Using PBEsol in VASP, we look for the biaxial strain in the (110) plane that brings the minimum direct gap of BeTe (zinc blende) to 3.41 eV, within 0.03 eV. We're limited here, because the only settings available for a run are 0, +1.2, +2.4 and +3.6 %.

First we try 0 %. That gives 3.59 eV.

The first run lay at the limit of the available settings, and its value is too high. Of the settings left, +1.2 % is taken next. The result is 3.42 eV.

That is close enough, and with two runs made the search is finished.